Our aim was to tune the pressure until the minimum direct gap of RbLuAsI (R3m) came within 0.010 eV of 1.910 eV. All runs were done in VASP with PBEsol. Our choice was restricted to the settings we could actually run, which were 0, 1, 2 and 4 GPa.

At 0 GPa, the result is 1.986 eV. The value from the first run, at the extreme setting, was too high. With only one direction left to go, we moved on to 1 GPa. This run gave 1.916 eV. We stopped here, since this result is within the tolerance. In total the search took two runs.